## MgZn3O4 (Pm): effective hole mass against share of Zn replaced by Cd

At which share of Zn replaced by Cd does MgZn3O4 (Pm) have an effective hole mass of 0.722 mₑ, within 0.010 mₑ? To be answered by r2SCAN calculations in GPAW 26.7.0. Runs are available only at 0, 33.3, 66.7 and 100 %.

At 100 %: 0.502 mₑ. Result of the first run is below the target. That run already sat at the limit of the range, so the search can only move one way. 66.7 % gives 0.594 mₑ. From a linear fit to the last two runs, target near 20 %. Closest setting 33.3 % gives 0.719 mₑ. This is within the tolerance around the target of 0.722 mₑ, so the search ends here after three runs.